The target is a strain normal to the plane of −2.756 % for VSnS4 (P2/m), with a tolerance of 0.300 %. The setting varied is biaxial strain in the (100) plane, and each point is calculated with PBE+D3(BJ) in GPAW. Runs are restricted to -3, -1.5, +1.5 and +3 %, with no intermediate settings possible.

A first calculation at −3 % returns 3.398 %. The search moves to −1.5 %, because the value is too high and a crystal that is stretched in a plane usually gets thinner across it. The result there is 1.575 %. A straight line through the last two runs reaches the target at about +2.1 %. The nearest available setting is +1.5 %, which gives −1.365 %. A straight line through the two latest results crosses the target at roughly +2.9 %. With +3 % as the nearest available setting, the run gives −2.717 %. The tolerance is met, and the search concludes.